For Pd2TeSeS2 (P2_1), we are looking for the share of Pd replaced by Pt that gives a density of 7.25 g/cm³ within 0.10 g/cm³. Each run is a PBEsol calculation in the unnamed plane-wave code. For now, the set of settings we can run is limited to 0, 25, 50, 75 and 100 %.

At 25 %, the starting point, the result is 6.68 g/cm³. Too low so far. To see which way the value moves, we ran a second point at 0 % and got 6.17 g/cm³. Following a straight line through the last two runs, the target should be near 53 %. At 50 %, the nearest setting available, we get 7.22 g/cm³. That result falls inside the tolerance, which completes the search.